This search asks which biaxial strain in the (100) plane gives Cs2SnICl5 (I4mm) a density of 3.486 g/cm³, to within 0.010 g/cm³. Each step is a PBE calculation in VASP 6.6.1. We can compute the crystal only at -1.5, 0, +1.5 and +3 %.

A first calculation at 0 % yields 3.416 g/cm³. So far the result is too low, and physics points the way: stretching a crystal usually lowers its density. The search therefore tries -1.5 % and obtains 3.480 g/cm³. That is within the tolerance, so the search stops here.